# Looking through crystals of space group Cm for a crystal of the right effective electron mass

Out of 10 crystals of space group Cm, which one has an effective electron mass of 0.42 mₑ, to within 0.03 mₑ? I calculated the candidates one by one with mBJ in VASP. The atomic positions and cell shapes were taken from a prior r2SCAN relaxation. The table below lists the minimum direct gap of each candidate, as known from earlier calculations.

```
candidate    minimum direct gap (eV)
Cd4Te3Se                        1.57
Cd4TeSe3                        1.61
ZrHf2GeO8                       5.19
Bi3AsTe5Se                      0.81
BaZr2PbO6                       4.54
AlGa2Sb3                        0.92
Al5InN6                         3.61
ScIn3O6                         3.87
Zn2Pb3Se2S3                     1.99
AlGa2As3                        1.72
```

In crystals of space group Cm, the minimum direct gap and effective electron mass have tended to move together in earlier results: a larger minimum direct gap mostly means a larger effective electron mass. That guides the search.

First up is Al5InN6, and its effective electron mass is 0.34 mₑ. The value is below the target. A crystal with a larger minimum direct gap is needed, so I took ScIn3O6 (minimum direct gap of 3.87 eV), and it gives 0.36 mₑ. Too low, so the next choice is BaZr2PbO6, whose minimum direct gap is larger at 4.54 eV. The result is 0.78 mₑ. After three runs, the search ends without a match. Going by the results so far and the rule that guided the search, the crystal we want should have a minimum direct gap between 3.87 eV and 4.54 eV, but none of the candidates left untried falls in that range. The closest result was that of ScIn3O6, at 0.36 mₑ.